The question here is which of 16 crystals of three elements has a volume per atom of 26.46 Å³, within 1.00 Å³. The volume per atom is calculated with PBE in VASP, one candidate at a time.

The candidates and their known mean atomic mass are these:

\begin{tabular}{lrr}
\hline
candidate & structure & mean atomic mass (u) \\
\hline
Be3TeO2 & P6/mmm & 31.11 \\
Al2GaAs3 & P3m1 & 58.08 \\
Sn2Sb3Te & P4mm & 121.72 \\
Cs2SrBr4 & P4/mmm & 96.15 \\
K4TeBr2 & Cmmm & 63.40 \\
TiGeSe4 & P-3m1 & 72.73 \\
NbAl2N3 & R-3m & 31.48 \\
BeSiSb2 & P-4m2 & 70.15 \\
BeGe6F3 & Im-3m & 50.18 \\
KHfAs & P4/mmm & 97.50 \\
AlB3P4 & P3m1 & 22.91 \\
Sn2PbO3 & P2\_1/m & 82.10 \\
Si3B2C2 & P4/mmm & 18.56 \\
ZnCdSe2 & P-4m2 & 83.93 \\
Rb2PbS2 & P6/mmm & 88.45 \\
KFe2S2 & I4/mmm & 42.98 \\
\hline
\end{tabular}

In earlier results for crystals of three elements, the mean atomic mass and the volume per atom mostly rise together, those with a higher mean atomic mass having a larger volume per atom. We follow this trend in choosing. A first calculation for Sn2Sb3Te yields a volume per atom of 29.38 Å³. The result is too high. Following the rule of thumb, we pick KHfAs, which has a lower mean atomic mass of 97.50 u, and obtain 36.80 Å³. Contrary to the rule of thumb, KHfAs takes us further from the target. The mean atomic mass alone does not decide the outcome. Since the result is too high, we move to TiGeSe4, whose mean atomic mass of 72.73 u is lower. Its result is 25.22 Å³. The result is too low. Following the rule of thumb, we pick Sn2PbO3, which has a higher mean atomic mass of 82.10 u, and obtain 19.96 Å³. Against expectation, Sn2PbO3 moved away from the target, a reminder that the mean atomic mass is only a rough guide. Since the result is too low, we move to Rb2PbS2, whose mean atomic mass of 88.45 u is higher. Its result is 49.11 Å³. The last two results, taken along a straight line, point to a mean atomic mass of about 83.52 u. Among those left, ZnCdSe2 with 83.93 u is nearest, and it gives 26.61 Å³. This is the crystal we wanted, and the search ended after six runs.